**Target longitudinal speed of sound among crystals of 5 elements**

This record asks which of 11 crystals of 5 elements has a longitudinal speed of sound of 6.61 km/s, to within 0.10 km/s. The longitudinal speed of sound is calculated for one candidate at a time with PBE in VASP. The table below gives the known mean atomic mass for every candidate.

| candidate | mean atomic mass (u) |
|---|---|
| BaSr2TiSn2O9 (P-3m1) | 49.46 |
| ZnCd3Te2SeS (Pmm2) | 96.11 |
| LaYAlGaO6 (R3) | 42.05 |
| Al3In3SbAs3P2 (P31m) | 69.49 |
| CsKGaAgF6 (F-43m) | 46.36 |
| LaYScAlO6 (R3) | 39.57 |
| Zn2Cd2Te2SeS (Pmm2) | 90.23 |
| MgZn2CdTe2Se2 (Cmm2) | 85.08 |
| BaSrZrTiO6 (F-43m) | 46.00 |
| MgZnSiSnO6 (R3) | 33.25 |
| HfSiGeSnO8 (P2) | 43.83 |

Earlier results for crystals of 5 elements show that those with a higher mean atomic mass mostly have a lower longitudinal speed of sound, and this guided the choice of candidates. Al3In3SbAs3P2 is calculated first and gives 4.77 km/s. Too low. Moving to a lower mean atomic mass, the search takes LaYAlGaO6, at 42.05 u, which returns 6.62 km/s. This crystal is therefore the one sought, and the search ends here.